Our goal: tune the pressure until the change in volume per atom of Lu2MgO4 (I4/mmm) comes to -2.324 %, to within 0.100 %. Each run is an LDA calculation done in VASP. Keep in mind that runs are possible only at 1.5, 3, 4.5 and 6 GPa, and at no other setting.

At 3 GPa, our first calculation comes out at -1.556 %.
The value is above the target, and one point doesn't show us the direction. A second run at 6 GPa gives -2.986 %.
The linear estimate from the last two runs is about 4.6 GPa. We take 4.5 GPa, the nearest setting we have, which gives -2.285 %.
Close enough, so no further runs are needed.